### Screening crystals that contain antimony for a target maximum zone-centre phonon frequency without LO shift

Using PET-MAD-S 1.6 in UPET, we calculate the maximum zone-centre phonon frequency without LO shift of 9 crystals that contain antimony one by one until we find a maximum zone-centre phonon frequency without LO shift of 311.0 cm⁻¹ within 20.0 cm⁻¹. From earlier calculations we have the following values of volume per atom for the candidates.

| candidate | volume per atom (Å³) |
|---|---|
| Ga2InSb2As (Cm) | 28.6 |
| Al2SbAs2P (Cm) | 24.3 |
| GaSb2AsP2 (I-4m2) | 26.3 |
| Ga6Sb3AsP2 (Pm) | 24.8 |
| Al2InSbN4 (Pm) | 13.4 |
| InAlSb2 (R3m) | 32.1 |
| CsKCa2Sb2 (Pmmm) | 45.7 |
| Ga2InSb3 (P3m1) | 30.9 |
| AuB3Sb3 (Pm) | 22.1 |

What we know from crystals that contain antimony is that a larger volume per atom tends to come with a lower maximum zone-centre phonon frequency without LO shift. The choice of candidates follows from this.

Starting with Ga2InSb3, we find a maximum zone-centre phonon frequency without LO shift of 212.0 cm⁻¹. With the value too low, the next choice is GaSb2AsP2, which has a smaller volume per atom of 26.3 Å³ and gives 322.7 cm⁻¹. This is the crystal that meets the target of 311.0 cm⁻¹, so the search is complete.